The task is to find the share of Lu replaced by Ti at which LuN (rock salt) has a Debye temperature of 631.6 K, within 20.0 K, using PET-OMAD-S in UPET. Calculations are available only at the following settings: 0, 25, 50, 75 and 100 %.

The first run, at 100 %, gives 862.5 K. A value that is too high at an extreme setting leaves one direction open. The search moves to 75 %, which gives 696.6 K. Still short of the target, the next run goes further, to 50 %, and yields 638.7 K. This is within the tolerance, which ends the search after three runs.